### Choosing the biaxial strain in the (111) plane that gives CsLiCrO4 (F-43m) its target in-plane stress

Which biaxial strain in the (111) plane gives CsLiCrO4 (F-43m) an in-plane stress of -2.473 GPa, within 0.200 GPa? Runs with PET-MAD-S 1.6 in UPET settle this. The runs are restricted to -3, -1.5, +1.5 and +3 %, and no other settings are available.

The first run, at -1.5 %, gives -1.172 GPa.

At present the value is too high. It is known that more stretching needs more tensile stress, so the search moves to -3 %. This gives -2.343 GPa. That lies within the tolerance, and the search is complete after two runs.